This section records a search for the biaxial strain in the (11-20) plane that brings the median optical transition energy of MgSiO3 (R-3) to 12.34 eV, with a tolerance of 0.05 eV. All runs use PBEsol in VASP. Calculations are available only at the following settings: -3, -1.5, 0, +1.5 and +3 %.

The search begins at 0 %, which gives 12.82 eV. The value is too high. As a single run gives no direction, a second is made at +1.5 %, giving 12.58 eV.

A linear estimate based on the last two runs gives about +3.0 %. Taking the nearest available setting, +3 %, the result is 12.33 eV. This value is acceptable, being within the tolerance, and the search concludes with three runs in all.